I ask at which biaxial strain in the (001) plane the mean nearest-neighbour distance of GeSn5N8 (Pm) reaches 2.007 Å, within 0.001 Å, and answer this with MACE-MPA-0 calculations in MACE. Calculations were feasible at 0, +1, +2 and +3 % and at no other setting.

At 0 %, the first calculation yields 1.991 Å. At this point my result was too low. It is known that stretching a crystal usually moves its atoms apart, so the next setting I chose was +2 %, and it yielded 2.001 Å.

From a linear estimate based on the last two runs, I expect the target near +3.2 %. I run the closest available setting, +3 %, and obtain 2.007 Å. The result agrees with 2.007 Å within the tolerance, which concluded the search. In total I made three runs.